### Search over biaxial strain in the (0001) plane for the target density of TiNbAlC (P-3m1)

The aim here is to find the biaxial strain in the (0001) plane at which TiNbAlC (P-3m1) has a density of 5.30 g/cm³, to within 0.01 g/cm³. The runs were done with PET-MAD-S 1.6 in UPET. Bear in mind that we can only look at -1.5, -0.75, 0, +0.75 and +1.5 %, since those are the settings for which runs can be done here.

Starting from +1.5 %, the first result is 5.15 g/cm³. The value so far is too low. Since stretching a crystal usually lowers its density, the next setting to try is 0 %, which gives 5.25 g/cm³. A straight line through the last two runs reaches the target at about −0.75 %. The nearest available setting is −0.75 %, which gives 5.30 g/cm³. The search is finished: the result lies within the tolerance, reached in three runs.

The runs described in this entry are summarised below, in the order in which they were run.

| strain (%) | density (g/cm³) |
|---|---|
| 1.5 | 5.15 |
| 0 | 5.25 |
| −0.75 | 5.30 |